## Strain along [001] under uniaxial stress and the minimum direct gap of MgO (P4_2/mnm)

Problem: determine the strain along [001] under uniaxial stress that gives MgO (P4_2/mnm) a minimum direct gap of 3.35 eV ± 0.01 eV. Method: PBEsol, as run in VASP 6.6.1. Runs can be carried out at -2, -1, 0, +1 and +2 %, and at no other setting.

The search starts at -1 %. The result there is 3.41 eV. The target is lower than this. A second run, at +1 %, is needed to see in which direction to proceed, and it gives 3.35 eV. This meets the target of 3.35 eV within the tolerance. The search is complete.